# Finding the share of Zr replaced by Hf that gives ZrC (rock salt) its target linear thermal expansion coefficient at 300 K

The question for ZrC (rock salt) is at which share of Zr replaced by Hf its linear thermal expansion coefficient at 300 K reaches 5.6 ×10⁻⁶/K, within 0.2 ×10⁻⁶/K. We answer it with PET-OMAD-S calculations in UPET. The choice is restricted to the settings we can actually run, which are 0, 25, 50, 75 and 100 %.

We start at 100 % and get 6.7 ×10⁻⁶/K.

Too high at the very first setting, which was already at the edge of the range. So the search can only continue on one side, and 50 % is the next stop. It returns 5.3 ×10⁻⁶/K.

Between 50 % and 100 % is where the target must be, so 75 % is next. That run gives 6.2 ×10⁻⁶/K.

Between 50 % and 75 % the result crosses 5.6 ×10⁻⁶/K, but there is no setting in between, and neither end is close enough. We report 50 %, which gives 5.3 ×10⁻⁶/K. A linear estimate places the target near 58 %.